Among 12 films with (111) faces that contain indium, which one reaches a work function of 4.21 eV, to within 0.03 eV? Candidates are calculated one by one with PBEsol in VASP 6.6.1. The following table shows the mean nearest-neighbour distance of the candidates, as obtained in earlier calculations.

| candidate | crystal structure | film | mean nearest-neighbour distance (Å) |
|---|---|---|---|
| Al2In4Au3(111) | – | 11 Å, Al at the surface | 2.7770 |
| InAg6Au(111) | – | 10 Å, Au at the surface | 2.8598 |
| InAg3(111) | – | 10 Å, In at the surface | 2.8995 |
| In4Au3Sn2(111) | – | 11 Å, Sn at the surface | 2.8329 |
| ScIn3(111) | Cu3Au type | 10.3 Å | 3.0687 |
| Sc5Al6In9(111) | – | 13 Å, Al at the surface | 3.0481 |
| In3W(111) | – | 9 Å, W at the surface | 2.8180 |
| LaIn3(111) | – | 8 Å, In at the surface | 3.2036 |
| In3Ag(111) | – | 9 Å, Ag at the surface | 2.9226 |
| LaInPb2(111) | – | 8 Å, Pb at the surface | 3.2858 |
| Ga4In2Au3(111) | – | 10 Å, In at the surface | 2.6612 |
| In(111) | – | 9 Å, In at the surface | 3.1589 |

For films with (111) faces that contain indium, earlier results suggest that a larger mean nearest-neighbour distance mostly goes with a smaller work function, and the choice of candidates follows this.

First candidate: LaInPb2(111), with a work function of 3.70 eV. Too low, so I pick Sc5Al6In9(111), whose mean nearest-neighbour distance is smaller at 3.0481 Å. Its result is 4.21 eV. With this, the crystal that meets the target of 4.21 eV is found, and the search ends.